Among 10 point defects in crystals that contain oxygen, which one reaches a substitution energy of 6.138 eV, within 0.300 eV? We calculate the substitution energy with MACE-MPA-0 in MACE 0.3.16, candidate by candidate.

Previous calculations already give one property for each candidate. That property is the change in volume per atom. The table shows it.

```
candidate  crystal structure                      defect  change in volume (%)
SrTiO3      cubic perovskite  Nb-doped, cell of 35 atoms                 1.791
BaSrTi2O6                R3m  As-doped, cell of 30 atoms                 6.239
Mg2GeSnO6                 R3  Si-doped, cell of 40 atoms                −1.202
HfIrRu2O8               Immm   N-doped, cell of 24 atoms                 0.354
HfSO                   P2_13   P-doped, cell of 24 atoms                 0.180
HfTi3O8                 C222  Cl-doped, cell of 36 atoms                 2.707
Zn2CdO3                 P3m1  In-doped, cell of 24 atoms                 2.659
Sr2SnO4                 Cmce  In-doped, cell of 28 atoms                 2.285
MgZnO2                  R-3m  Al-doped, cell of 28 atoms                −0.226
TaInSi2O8              I-4m2  Pb-doped, cell of 48 atoms                 1.596
```

The trend holds within point defects in crystals that contain oxygen. Earlier results link a larger change in volume per atom to a higher substitution energy in most cases. So the change in volume per atom guides the choice.

The first candidate is Nb-doped SrTiO3. Its substitution energy comes out as 1.129 eV. Below the target, so we move to a larger change in volume per atom. Cl-doped HfTi3O8 (2.707 %) yields 3.014 eV. Too low. The next choice is As-doped BaSrTi2O6, whose change in volume per atom is larger, at 6.239 %. Its result is 7.333 eV. The search ends here without a match. From the results so far and the rule that guided the search, the wanted crystal should have a change in volume per atom between 2.707 % and 6.239 %. None of the untried candidates has a change in volume per atom in that range. The closest result was that of As-doped BaSrTi2O6, at 7.333 eV.